# Searching crystals that contain silicon for a chosen electronic permittivity

Here the goal is an electronic permittivity of 4.6, to within 0.1, and the candidates are 13 crystals that contain silicon. Using LDA in VASP 6.6.1, we calculate them one at a time.

Earlier calculations already give the minimum direct gap of each candidate, as listed below.

| candidate | structure | minimum direct gap (eV) |
|---|---|---|
| SnSiO3 | Amm2 | 2.4 |
| Si2CO6 | C2 | 6.4 |
| ScTaSi2O8 | I-4m2 | 4.0 |
| SiO2 | P3_121 | 6.0 |
| SiO2 | P3_221 | 6.1 |
| Li2SiO3 | Cmc2_1 | 5.7 |
| Hf2TiSiO8 | I-4m2 | 3.8 |
| K2SiF6 | Fm-3m | 7.8 |
| ZrSiO4 | Cmmm | 1.3 |
| Sc2TiSiO7 | Cm | 4.2 |
| TaAlSi2O8 | I-4m2 | 4.4 |
| SiO2 | C222_1 | 5.5 |
| LiSi2N3 | Cmc2_1 | 5.5 |

Earlier results for crystals that contain silicon offer a useful guide: those with a larger minimum direct gap mostly have a lower electronic permittivity. The first candidate is Si2CO6, with an electronic permittivity of 2.8. The result is below the target, so we turn to a crystal with a smaller minimum direct gap, namely Hf2TiSiO8 (3.8 eV), which gives 4.5. That settles it: this crystal is the one we were after.